For MoN (NiAs type), we seek the biaxial strain in the (11-20) plane at which the volume per atom comes to 9.60 Å³ within 0.02 Å³, using PBEsol calculations in VASP. Calculations are available only at -1.6, -0.8, 0, +0.8 and +1.6 %, so the answer must be chosen from these settings.

In the first run, at 0 %, the value obtained is 9.80 Å³. It is known that stretching a crystal usually gives it more volume. The present value is too high, so the search moves to -0.8 % and obtains 9.70 Å³.

A straight line through the two latest results gives about -1.60 % for the target. The nearest available setting, -1.6 %, yields 9.61 Å³. The target of 9.60 Å³ is thereby reached within the tolerance, after three runs in total.